We look for the pressure that brings the lattice parameter c of Li3Sb (P6_3/mmc) to 8.02 Å, allowing a deviation of 0.02 Å. Each run uses PBEsol in GPAW 26.7.0. Runs are possible at 0, 1.5, 3 and 4.5 GPa and at no other setting.

Starting at 4.5 GPa, we obtain 7.91 Å.

It is known that pressure usually shortens the lattice parameters. Since the value so far is too low, this points the search toward 3 GPa, and that setting gives 8.02 Å.

This is within the tolerance of the target, so the search ends here.